### Screening crystals that contain oxygen for a target band gap

This search covers 11 crystals that contain oxygen. The target is a band gap of 4.856 eV, within 0.200 eV. r2SCAN+SOC calculations in the unnamed plane-wave code are run for one candidate at a time. Structural relaxation was done separately, using r2SCAN. Below, the candidates are listed with their known mean atomic mass.

<table>
<tr><th>candidate</th><th>structure</th><th>mean atomic mass (u)</th></tr>
<tr><td>TiNb2WO8</td><td>Cm</td><td>45.46</td></tr>
<tr><td>Al2O3</td><td>Pna2_1</td><td>20.39</td></tr>
<tr><td>Sr3Ti2O7</td><td>I4/mmm</td><td>39.22</td></tr>
<tr><td>Sc2Si2O7</td><td>C2/m</td><td>23.46</td></tr>
<tr><td>La2Ti2O7</td><td>Cmc2_1</td><td>44.14</td></tr>
<tr><td>ReMoO6</td><td>P4/nmm</td><td>47.27</td></tr>
<tr><td>SrTiO3</td><td>P6_3/mmc</td><td>36.70</td></tr>
<tr><td>NaTaO3</td><td>R3c</td><td>50.39</td></tr>
<tr><td>Ba2IrO4</td><td>I4/mmm</td><td>75.84</td></tr>
<tr><td>CuPbAsO4</td><td>P-1</td><td>58.52</td></tr>
<tr><td>TaAgO3</td><td>R-3c</td><td>67.36</td></tr>
</table>

Among crystals that contain oxygen, a higher mean atomic mass mostly goes with a smaller band gap. The search uses this rule to choose the next candidate.

Candidate one is ReMoO6. Its calculated band gap is 0.000 eV. The value is below the target. The next candidate needs a lower mean atomic mass. Al2O3 has 20.39 u and gives 5.994 eV. From a linear estimate through the last two points, the target lies at a mean atomic mass of about 25.49 u. Sc2Si2O7, at 23.46 u, comes closest and returns 4.950 eV. This crystal fulfils the target of 4.856 eV. The search is complete.